Using Quantum ESPRESSO 7.5 at the PBEsol level, we looked for a crystal among 10 films that contain magnesium whose ionisation energy is 5.90 eV, within 0.07 eV, one calculation at a time. Previous calculations provide the band gap for every candidate, listed below.

```
candidate         crystal structure    film  band gap (eV)
Mg2SnO4(010)                   Pbam  14.7 Å           3.03
MgZnCd2S4(010)                   Cm  10.0 Å           2.16
MgSiN2(11-20)                  R-3m   7.1 Å           1.32
Mg3P2(111)                    Pn-3m  10.4 Å           1.32
MgZnSeS(11-20)                  R3m  10.0 Å           2.27
MgAlGaO4(11-20)                 R3m   6.3 Å           2.61
Mg2CdO3(010)                   Immm   8.9 Å           1.83
MgTiO3(0001)                    R-3   9.2 Å           3.66
MgZn2S3(11-20)                  R3m   7.7 Å           2.83
Mg2ZnCdO4(11-20)               R-3m   6.1 Å           0.68
```

For films that contain magnesium, earlier results show that a larger band gap mostly goes with a higher ionisation energy. The choice of candidate follows this.

For MgTiO3(0001), the first candidate, the ionisation energy is 5.99 eV.

Too high. A smaller band gap should help, so MgZn2S3(11-20) (2.83 eV) comes next, giving 6.23 eV.

With MgZn2S3(11-20) the result drifted away from the target, against expectation from the band gap. So the band gap is not all that counts, and we went on. Since the value lies above the target, we turn to MgAlGaO4(11-20), whose band gap is smaller at 2.61 eV. It gives 6.20 eV.

That is too high, so next is a crystal with a smaller band gap: MgZnSeS(11-20), at 2.27 eV. It gives 5.89 eV.

This crystal matches the target of 5.90 eV, and the search stops.